Finding the pressure at which Ni3Pd (Fm-3m) has the desired volume per atom

Calculations with MEAM, run in LAMMPS, are used to find the pressure that gives Ni3Pd (Fm-3m) a volume per atom of 11.927 Å³ within 0.020 Å³. Only the settings 0, 2, 4 and 8 GPa are available for runs.

Starting at 0 GPa, the result is 12.063 Å³. As pressure lowers the volume per atom, and the present result is too high, the setting 4 GPa lies on the appropriate side. Its run gives 11.809 Å³.

A straight line through the last two runs reaches the target at about 2.1 GPa. The nearest setting available is 2 GPa, which gives 11.932 Å³. This agrees with the target of 11.927 Å³ within the tolerance. The search stops.